**Finding the share of Bi replaced by Sb that gives ZrCoBi (half-Heusler) a chosen density**

The task is to find the share of Bi replaced by Sb at which ZrCoBi (half-Heusler) has a density of 8.98 g/cm³. A result within 0.10 g/cm³ counts. We use PBE in Quantum ESPRESSO. We can only run the calculation at a fixed set of settings. These are 0, 25, 50, 75 and 100 %.

The first run is at 75 %. It gives 8.49 g/cm³. The value is below the target. With a single point we cannot yet see the direction. We try 25 %. The result is 9.46 g/cm³. From a straight line through the last two results, we expect the target near 50 %. The nearest setting on offer is 50 %. There we get 8.98 g/cm³. This is close enough to the target of 8.98 g/cm³. We stop here.